**Among crystals of two elements, a crystal with the wanted maximum zone-centre phonon frequency without LO shift**

We want to find which of 8 crystals of two elements has a maximum zone-centre phonon frequency without LO shift of 299 cm⁻¹, within 10 cm⁻¹. We calculate the maximum zone-centre phonon frequency without LO shift for one candidate at a time with PBE+D4 in VASP 6.6.1. From earlier calculations, I already know the bulk modulus of every candidate:

| candidate | bulk modulus (GPa) |
|---|---|
| InP (zinc blende) | 65.5 |
| GaAs (wurtzite) | 69.6 |
| AlP (zinc blende) | 89.3 |
| MgI2 (CdI2 type) | 17.7 |
| MgBr2 (CdI2 type) | 19.4 |
| HgTe (zinc blende) | 40.2 |
| MgCl2 (CdI2 type) | 20.6 |
| CsBr (rock salt) | 11.6 |

The choice follows a trend from earlier results. In crystals of two elements, the maximum zone-centre phonon frequency without LO shift is mostly higher when the bulk modulus is higher.

Our first calculation treats CsBr and gives a maximum zone-centre phonon frequency without LO shift of 71 cm⁻¹. Because the result is too low, we move to a higher bulk modulus and choose InP (65.5 GPa). Its result is 296 cm⁻¹. The search stops here, after two runs, because this crystal meets the target closely enough.